## A crystal with a chosen minimum direct gap among crystals that contain selenium

This entry follows a search among 10 crystals that contain selenium for a minimum direct gap of 2.7 eV, to within 0.1 eV. Each candidate was calculated in turn with SCAN in VASP. The geometries used here come from an earlier relaxation with PBE, not with the method that produced the tabulated values. We already know the mean atomic mass for all candidates, as shown below.

<table>
<tr><th>candidate</th><th>mean atomic mass (u)</th></tr>
<tr><td>Mg4TeSe3 (P-43m)</td><td>58</td></tr>
<tr><td>Zn5CdSeS5 (P3m1)</td><td>57</td></tr>
<tr><td>Zn4TeSe3 (P-43m)</td><td>78</td></tr>
<tr><td>KAg3Se2 (C2/m)</td><td>87</td></tr>
<tr><td>LaCuSeO (P4/nmm)</td><td>74</td></tr>
<tr><td>MgSe (P6_3mc)</td><td>52</td></tr>
<tr><td>Pb4SeS3 (R-3m)</td><td>125</td></tr>
<tr><td>MgCdSe2 (P3m1)</td><td>74</td></tr>
<tr><td>Pb4Te2SeS (Pmm2)</td><td>149</td></tr>
<tr><td>TaAu3Se3S (R3m)</td><td>130</td></tr>
</table>

Earlier data on crystals that contain selenium point the way here. Those with a higher mean atomic mass mostly show a smaller minimum direct gap.

The search begins with KAg3Se2, which gives 0.3 eV.

Too low, so we looked for a lower mean atomic mass. The choice is MgSe, whose mean atomic mass is 52 u, and the result is 3.2 eV.

A straight line through the last two results puts the target at a mean atomic mass of about 58 u. Of the crystals left, Mg4TeSe3 comes nearest (58 u), and it gives 2.6 eV.

That matches the target of 2.7 eV, and the search ends with this crystal.